Screening crystals of space group Amm2 that contain nitrogen by maximum zone-centre phonon frequency without LO shift

The aim is a crystal with a maximum zone-centre phonon frequency without LO shift of 537.42 cm⁻¹, within 30.00 cm⁻¹, chosen from 10 crystals of space group Amm2 that contain nitrogen. Candidates are calculated one by one with PET-OMat-S+D3(BJ) in UPET.

The table below lists the mean nearest-neighbour distance of every candidate, taken from earlier calculations.

```
candidate   mean nearest-neighbour distance (Å)
InB5P3N3                                  1.646
GaB5P3N3                                  1.618
B2PN                                      1.583
GaBAsN                                    1.681
Sc3Al2GaN6                                1.971
InBAsN                                    1.730
AlB5P3N3                                  1.615
AlBAsN                                    1.671
B5SbN6                                    1.521
Al4P3N                                    2.140
```

Earlier results for crystals of space group Amm2 that contain nitrogen show that those with a larger mean nearest-neighbour distance mostly have a lower maximum zone-centre phonon frequency without LO shift. I use this to guide my choice. Starting with InBAsN, I get 1371.48 cm⁻¹. That is too high, so I turn to a crystal with a larger mean nearest-neighbour distance: Al4P3N, at 2.140 Å. It gives 555.60 cm⁻¹. This is close enough to the target of 537.42 cm⁻¹, so I stop here with this crystal after two runs.